The question is which share of Ge replaced by Si gives Li9Ge4 (P6_3/mmc) a formation energy of −0.263 eV/atom, to within 0.004 eV/atom, and it is answered by PBE calculations in VASP 6.6.1. Calculations are available only at 0, 37.5, 62.5, 87.5 and 100 %, so the answer has to be chosen from among these settings.

A first calculation at 37.5 % yields −0.316 eV/atom. The value is below the target, but one run alone does not show the direction, so we try 0 % next and obtain −0.357 eV/atom. A straight line through the last two runs reaches the target at about 86 %. The nearest available setting is 87.5 %, which gives −0.266 eV/atom. That is close enough to the target, and the search is complete after three runs.